We search 15 magnesium-doped crystals that contain nitrogen for a change in volume per atom of 0.7 %, within 0.1 %. One candidate is calculated at a time, with PET-OMat-S in UPET.

Earlier calculations provide the distance to the site's neighbours for all candidates, as listed here.

| candidate | crystal structure | defect | mean distance to neighbours (Å) |
|---|---|---|---|
| Al2GaIn3N6 | Cm | Mg-doped, cell of 36 atoms | 2.12 |
| Al2PN | P3m1 | Mg-doped, +1% biaxial strain in the (0001) plane, cell of 36 atoms | 2.03 |
| GaAlN2 | P-4m2 | Mg-doped, cell of 32 atoms | 2.06 |
| GaAl3N4 | Pm | Mg-doped, cell of 32 atoms | 2.06 |
| Al2GaN3 | Cmc2_1 | Mg-doped, cell of 24 atoms | 2.05 |
| Ga2PN | P3m1 | Mg-doped, cell of 36 atoms | 2.00 |
| Sc7AlN8 | Cmmm | Mg-doped, cell of 32 atoms | 2.31 |
| Ga3AlN4 | P3m1 | Mg-doped, cell of 32 atoms | 2.05 |
| Ga2InN3 | P6_3mc | Mg-doped, cell of 36 atoms | 2.11 |
| Ga2In2AsN3 | R3m | Mg-doped, cell of 32 atoms | 2.13 |
| YSc3InN5 | I4mm | Mg-doped, cell of 50 atoms | 2.32 |
| Al5Ga3N8 | Pm | Mg-doped, cell of 32 atoms | 2.06 |
| YScAl2N4 | C2 | Mg-doped, cell of 32 atoms | 2.24 |
| ScAlGa2N4 | P3m1 | Mg-doped, cell of 32 atoms | 2.06 |
| GaN | zinc blende | Mg-doped, cell of 32 atoms | 2.06 |

Among magnesium-doped crystals that contain nitrogen, a larger distance to the site's neighbours mostly goes with a smaller change in volume per atom. Earlier results show this, and the search uses it.

The first candidate is Mg-doped GaN. Its change in volume per atom comes out as 1.0 %.

This is too high. So a crystal with a larger distance to the site's neighbours is next: Mg-doped Ga2InN3, with 2.11 Å. It gives 0.7 %.

The search is complete. This is the crystal it was looking for.